# Strain along [001] under uniaxial stress as a means of setting the volume per atom of KLaTi2O6 (Amm2)

Using GPAW 26.7.0 with PBE, we determine the strain along [001] under uniaxial stress at which the volume per atom of KLaTi2O6 (Amm2) comes to 12.134 Å³, allowing a tolerance of 0.020 Å³. Runs are limited to -2, -1, 0, +1 and +2 %, and no intermediate settings are available.

Starting at 0 %, we obtain 12.303 Å³. Physically, stretching a crystal usually gives it more volume. As the value so far is too high, the next run was made with -2 %, which yields 12.136 Å³. The target value is thus reached within the tolerance, and the search ends at this point.